## ZrRu (CsCl type): pressure required for a target Fermi velocity

We seek the pressure at which the Fermi velocity of ZrRu (CsCl type) reaches 6.6 ×10⁵ m/s within 0.1 ×10⁵ m/s, using calculations with PBE in SIESTA 5.4.2. Computations were restricted to 0, 3, 6 and 12 GPa.

The first run, at 0 GPa, gives 6.0 ×10⁵ m/s. The first run, at the limit of the available settings, gave too low a value. Only the settings on one side are left, and 3 GPa is tried next: 6.1 ×10⁵ m/s. The step was in the right direction but too short. Going further, to 6 GPa, gives 6.3 ×10⁵ m/s. From a straight line through the last two results, the target lies at about 10.5 GPa. We run at 12 GPa, the nearest setting available, and obtain 6.6 ×10⁵ m/s. This is within tolerance of the target, and the search ends.